# Zn5Te4Se (I-4): electron affinity against thickness of a film with (100) faces

The task is to determine the thickness of a film with (100) faces that brings the electron affinity of Zn5Te4Se (I-4) to 3.59 eV, allowing a deviation of 0.03 eV. Each run is a PBEsol calculation in GPAW 26.7.0. Consider only 4.7, 9.5, 14.2 and 18.9 Å, since runs at any other setting are not possible here.

The run at 14.2 Å returns 4.07 eV. The result exceeds the target. With only one run the direction is unknown, so we calculate at 18.9 Å as well and obtain 4.12 eV. Wrong direction. We try 4.7 Å instead, which gives 3.59 eV. The value is accepted. In total, three runs were made.